## Target elastic constant C44 in crystals that contain calcium

Which of 9 crystals that contain calcium has an elastic constant C44 of 37 GPa, within 1 GPa? The elastic constant C44 is calculated with PET-MAD-S 1.6 in UPET 0.3.1, one candidate at a time.

We start from earlier calculations of the volume per atom. The table gives it for every candidate.

\begin{tabular}{lrr}
\hline
candidate & structure & volume per atom (Å³) \\
\hline
Ca2CdSe2F2 & P-4m2 & 20.049 \\
CaAg2S2 & P-3m1 & 20.853 \\
Ca2AuP & Heusler & 22.535 \\
Ca2BiCl & P3m1 & 34.967 \\
SrCaCd4Sb4 & P-3m1 & 29.795 \\
Ca3PCl3 & Pm-3m & 26.264 \\
CaMoO3 & cubic perovskite & 12.113 \\
Ca2WMoO8 & I-4 & 13.009 \\
Ca3Ag3BiP2 & P-6 & 21.988 \\
\hline
\end{tabular}

Earlier results for crystals that contain calcium show that a larger volume per atom mostly goes with a lower elastic constant C44. This guides the choice among these candidates.

The search begins with SrCaCd4Sb4. The result is 17 GPa. The result is below the target, so we pick a crystal with a smaller volume per atom. This is CaAg2S2, with 20.853 Å³. It yields 23 GPa. Since the result is too low, the next choice is CaMoO3, with a smaller volume per atom of 12.113 Å³. The calculation gives 37 GPa. CaMoO3 gives 37 GPa and meets the target. The search needed three runs.